### Selecting from single layers by electron affinity

This section searches 10 single layers for one with an electron affinity of 3.4 eV, within 0.1 eV, calculating one candidate at a time with HSE06 in VASP 6.6.1. With r2SCAN, the crystal structures had been relaxed prior to the calculations reported here.

For each candidate, earlier calculations provide the band gap:

| candidate | band gap (eV) |
|---|---|
| GaSe | 2.907 |
| BP | 1.366 |
| Hf3SnSe2S6 | 0.896 |
| BSb | 0.605 |
| CdBi2Te4 | 1.254 |
| BN | 5.608 |
| B2SbN | 0.901 |
| HfTiSe4 | 0.687 |
| Bi2Sb4Te6Se3 | 1.006 |
| BAs | 1.174 |

Among single layers, a larger band gap has mostly gone with a smaller electron affinity in earlier results, and the search uses this as a guide.

The first candidate is BAs, with an electron affinity of 4.0 eV.

This is too high, so a crystal with a larger band gap comes next: BP, whose band gap is 1.366 eV. It gives 4.0 eV.

Since the result is too high, the next candidate has a larger band gap. GaSe, with 2.907 eV, gives 3.4 eV.

That is close enough to 3.4 eV, so the search stops after three runs.